**Screening crystals of space group I4/mmm for a target bulk modulus**

Calculations with PBE in VASP 6.6.1 are run on 12 crystals of space group I4/mmm in turn. The aim is a bulk modulus of 183.9 GPa. The tolerance is 8.0 GPa.

The table below gives the known mean nearest-neighbour distance of each candidate. The values are taken from earlier calculations.

```
candidate   mean nearest-neighbour distance (Å)
CsRb3I2Br2                                3.634
Cd3Br4F2                                  2.454
Sc2TeO2                                   2.347
HfTa2C3                                   2.242
Mn                                        2.511
Nb2WMo2                                   2.769
Al4In                                     2.877
Sc3In2N5                                  2.253
Sc2InN3                                   2.238
AlFe2W                                    2.542
Al                                        2.795
Pd2Si                                     2.483
```

In earlier results for crystals of space group I4/mmm, the mean nearest-neighbour distance and the bulk modulus mostly move in opposite directions. Candidates with a larger mean nearest-neighbour distance are therefore expected to have a lower bulk modulus. This guides the choice.

Candidate one is Mn. It yields 150.9 GPa.

The target is higher than this result. The next choice is Cd3Br4F2, whose mean nearest-neighbour distance is smaller, at 2.454 Å. It gives 26.5 GPa.

The result for Cd3Br4F2 does not follow the rule of thumb. It lies further from the target. Other factors besides the mean nearest-neighbour distance matter. Since the value is too low, the next crystal needs a smaller mean nearest-neighbour distance. Sc2InN3 has a mean nearest-neighbour distance of 2.238 Å. Its calculated value is 186.0 GPa.

Its result matches the target of 183.9 GPa within the tolerance. This crystal is the one sought.